To find which of 11 crystals of space group P1 that contain sulfur has a density within 0.200 g/cm³ of 1.479 g/cm³, I calculated the candidates in turn with PBEsol, using VASP.

Here are the candidates with their mean atomic mass, which I had beforehand:

| candidate | mean atomic mass (u) |
|---|---|
| ZnGa2S4 | 48 |
| ZrVTeS7 | 49 |
| Pd4TeSe4S3 | 80 |
| Cu2HgPbSeS3 | 89 |
| K3NaH4S4 | 23 |
| BPS3O | 26 |
| Fe4Sb3AsS4 | 66 |
| Mg5ZnHg2Te4S4 | 77 |
| Zr2Hf2TeSe3S4 | 86 |
| MgZnCd2TeS3 | 67 |
| GeSn3Se2S6 | 65 |

Among crystals of space group P1 that contain sulfur, a higher mean atomic mass has mostly gone with a higher density in earlier results. I let that steer which candidate to try.

The first crystal I calculated was Pd4TeSe4S3, which gave 6.397 g/cm³.

Too high. Next I took K3NaH4S4, whose mean atomic mass is lower (23 u), and got 1.349 g/cm³.

So this one fits, and I did not need to look further.